Which of 10 crystals that contain copper has a density of states near the Fermi level of 0.38 states/eV per atom, within 0.02 states/eV per atom? We calculate the density of states near the Fermi level for one candidate at a time with PW91 in FLEUR. All calculations start from structures that had already been relaxed with r2SCAN. The candidates and their known mean atomic mass are as follows.

| candidate | mean atomic mass (u) |
|---|---|
| ZnCuSe2 (R3m) | 72 |
| AlCu (P-1) | 45 |
| CuPbTe2 (P4/mmm) | 131 |
| CuPbS2 (P4/mmm) | 84 |
| CsCu4Se3 (P4/mmm) | 78 |
| KCu4Se3 (P4/mmm) | 66 |
| CuPbSe2 (P4/mmm) | 107 |
| Al2Cu (I4/mmm) | 39 |
| Ca2CuO3 (Immm) | 32 |
| NaCu4Se3 (P4/mmm) | 64 |

Among crystals that contain copper, earlier results indicate that the mean atomic mass and the density of states near the Fermi level tend to rise together. This is used to guide the choice.

We begin with Al2Cu, whose density of states near the Fermi level comes out as 0.35 states/eV per atom.

Since the result is below the target, the next candidate should have a higher mean atomic mass. We pick AlCu (45 u), which gives 0.21 states/eV per atom.

This moves away from the target despite the rule of thumb, a reminder that the mean atomic mass is only a rough guide. We continue with AlCu set aside. With the result below the target, we try CsCu4Se3, whose mean atomic mass of 78 u is higher. Its result is 0.45 states/eV per atom.

A linear estimate through the two most recent results gives a mean atomic mass of about 68 u. Of the candidates still available, KCu4Se3 lies nearest at 66 u, and its result is 0.39 states/eV per atom.

This crystal fits the target of 0.38 states/eV per atom, which ends the search.